# Finding the biaxial strain in the (111) plane that gives Ru (fcc) a target in-plane stress

The aim of this search is to find the biaxial strain in the (111) plane at which the in-plane stress of Ru (fcc) reaches 3.80 GPa, within 0.50 GPa. Each run is a GFN1-xTB calculation in tblite. Calculations are possible at -1, -0.5, +0.5 and +1 %. Settings in between these values are not covered.

The first run, at -0.5 %, gives -2.74 GPa. A result that is too low can be corrected with a known relation, namely that more stretching needs more tensile stress. Following it, the search continues at +1 %, which gives 4.89 GPa. The runs at -0.5 % and +1 % bracket the target. A run at +0.5 %, which lies between them, gives 2.54 GPa. No available setting meets the tolerance. The neighbouring settings +0.5 % and +1 % give results on either side of 3.80 GPa, and of the two, +1 % comes closest with 4.89 GPa. Interpolating linearly between them places the target near +0.77 %.